Using r2SCAN in VASP, we look for the pressure at which the band gap of Ag6AsPS6 (R3) equals 1.340 eV to within 0.008 eV. Only the settings 0, 0.5, 1 and 1.5 GPa can be computed, and the search is restricted to these values.

A first run at 0 GPa yields 1.397 eV. Because the first run already sat at the end of the range and came out too high, every remaining setting lies on one side of it. We therefore continued with 0.5 GPa and obtained 1.355 eV.

We need to go further in the same direction, and 1 GPa gives 1.313 eV. No setting reaches the target of 1.340 eV within the tolerance. The neighbouring settings 0.5 GPa and 1 GPa give results on either side of it, but neither is close enough. The closest is 0.5 GPa, with 1.355 eV. A straight line between the two results reaches the target at about 0.68 GPa.